Using PBE+D3 as run in CP2K, calculations are performed for BaSnSO2 (P4/mmm) at several values of the pressure until its lattice parameter c lies within 0.01 Å of 5.01 Å. The calculations are possible at the settings 0, 2, 4 and 8 GPa and at no others.

At 0 GPa, the first run gives a value of 5.06 Å. So far the value is too high. Since pressure usually shortens the lattice parameters, the next setting should lie on the side that corrects this, and 2 GPa was chosen. It gave 5.01 Å. With this result the target of 5.01 Å is met within the tolerance, and the search ends.